Calculations with PBEsol in GPAW are used to identify the pressure that brings the basal-plane Drude plasma energy of Be (hcp) to 6.14 eV, within 0.01 eV. Results can be obtained at 0, 4, 8, 12 and 16 GPa, and at no other settings.

The starting point is 0 GPa, which gives 6.07 eV.

Because the initial run employed an extreme setting and its result fell short of the target, the search can continue in one direction only. The setting 4 GPa is taken next and yields 6.14 eV. The result is therefore close enough to the target of 6.14 eV, and the search ends after two runs.